Problem: find a crystal among 13 crystals that contain selenium with a Debye temperature of 212.88 K, within 7.00 K. Method: calculate the Debye temperature with PET-OMat-S in UPET, candidate by candidate. The mean atomic mass of every candidate is already known and is listed below.

| candidate | mean atomic mass (u) |
|---|---|
| ZnCrSe2 (P3m1) | 68.8 |
| GeSnTeSe (R3m) | 99.5 |
| In2SeS2 (C2) | 74.5 |
| Ga2Se2S (Imm2) | 65.9 |
| Al2Se3 (R-3c) | 58.2 |
| LiCrSeS (R3m) | 42.5 |
| Cd4TeSeS2 (P3m1) | 90.0 |
| V4SeS7 (R3m) | 42.3 |
| Pb8TeSe3S4 (Pm) | 134.4 |
| MgMnSe2 (P-4m2) | 59.3 |
| In2SeS (Pmn2_1) | 85.2 |
| Al2GaInSe2S4 (Pm) | 52.5 |
| MgZnSe2 (Pmc2_1) | 61.9 |

Among crystals that contain selenium, a higher mean atomic mass mostly goes with a lower Debye temperature, according to earlier results. We use this to choose the next candidate.

The first candidate is ZnCrSe2, with a Debye temperature of 178.93 K. To bring the value up, we pick a crystal whose mean atomic mass is lower: Al2GaInSe2S4, at 52.5 u. The result is 214.40 K. Since this result lies within the tolerance, this crystal is the one sought.